Matching a target ionisation energy among films with (010) faces

We look for an ionisation energy of 5.696 eV, within 0.100 eV, among 11 films with (010) faces. Each candidate is calculated in turn with r2SCAN in the unnamed plane-wave code. Earlier calculations give the following values of mean nearest-neighbour distance for the candidates.

| candidate | crystal structure | film | mean nearest-neighbour distance (Å) |
|---|---|---|---|
| KClO3(010) | P2_1/m | 14.0 Å | 1.739 |
| MgZn2O3(010) | Cmc2_1 | 17.0 Å | 1.933 |
| GaIn3P4(010) | Cm | 6.1 Å | 2.443 |
| CuWO4(010) | P2/c | 11.0 Å | 1.843 |
| TiGeO4(010) | Cmmm | 9.6 Å | 1.877 |
| SiGeO4(010) | P2_1/c | 8.7 Å | 1.758 |
| Sc2TiSiO7(010) | Cm | 8.7 Å | 1.768 |
| ZrO2(010) | P2_1/c | 10.5 Å | 2.038 |
| ZnHg2Te3(010) | Imm2 | 13.3 Å | 2.700 |
| ScTaO4(010) | C2/c | 16.2 Å | 1.930 |
| Al6SbAs3P2(010) | Cm | 18.2 Å | 2.407 |

In previous results for films with (010) faces, the ionisation energy is mostly lower when the mean nearest-neighbour distance is larger. That trend guides which candidate to try. We start with ZrO2(010). Its ionisation energy comes out as 3.729 eV. Since the value lies below the target, we take SiGeO4(010), whose mean nearest-neighbour distance is smaller at 1.758 Å. Its result is 8.856 eV. From the last two results, a straight line meets the target at a mean nearest-neighbour distance of roughly 1.931 Å. Among those left, ScTaO4(010) is nearest with 1.930 Å, and its result is 6.939 eV. A straight line through the last two results puts the target at a mean nearest-neighbour distance of about 2.042 Å. Of the crystals left, MgZn2O3(010) comes nearest, at 1.933 Å, and gives 6.406 eV. After four runs, the search ends without a match. The results so far, together with the rule that guided the search, place the wanted mean nearest-neighbour distance between 1.933 Å and 2.038 Å, but none of the untried candidates falls in that range. The closest result was that of MgZn2O3(010), at 6.406 eV.